### Looking through crystals that contain scandium for the right effective hole mass

Which of 8 crystals that contain scandium has an effective hole mass of 1.17 mₑ, to within 0.03 mₑ? We calculate the effective hole mass for one candidate at a time, using PBE in VASP 6.6.1.

Before we begin, it helps to look at the minimum direct gap of each candidate, known from earlier calculations.

```
candidate,structure,minimum direct gap (eV)
LuScAl2O6,R32,4.04
Sc3AlInN5,Cm,1.48
ScAlInN3,Imm2,1.86
LaSc2AlO6,R3,4.30
Sc4Al2GaN7,I4mm,0.31
ScInSe3,R-3c,1.06
LaScAl2O6,I-42m,3.06
Sc6AlGaN8,Pmm2,0.45
```

A helpful pattern from earlier results on crystals that contain scandium is that a larger minimum direct gap usually comes with a larger effective hole mass. We follow it when choosing. The first candidate is ScAlInN3. Its effective hole mass comes out as 0.49 mₑ. The result is below the target, so the next candidate should have a larger minimum direct gap. We choose LuScAl2O6, with 4.04 eV, and get 0.88 mₑ. Since the value is too low, we look for a larger minimum direct gap. LaSc2AlO6 has 4.30 eV, and its result is 2.25 mₑ. It is worth pausing to see why we stop here. The guiding rule, together with what we have calculated, tells us that minimum direct gap ought to lie between 4.04 eV and 4.30 eV. When we check the remaining candidates, none of them does. The best result we obtained was for LuScAl2O6, at 0.88 mₑ, after three runs in all.